Search for the strain along [0001] under uniaxial stress at which AlCuO2 (P6_3/mmc) reaches a target volume per atom

It is to be determined at which strain along [0001] under uniaxial stress the volume per atom of AlCuO2 (P6_3/mmc) reaches 10.154 Å³, within 0.007 Å³. This is answered by calculations with CHGNet 0.3.0 in the chgnet package. No setting other than -4.5, -3, -1.5 and 0 % can be used in a run.

The initial setting is 0 %, for which the calculation gives 10.209 Å³. Because stretching a crystal usually gives it more volume and the current value is too high, −3 % is chosen for the next run. It yields 10.112 Å³. A linear estimate places the target at about −1.7 %. Since −1.5 % is the nearest setting available, the next run is made there, with a result of 10.152 Å³. This is within the tolerance around the target of 10.154 Å³, and the search is ended after three runs.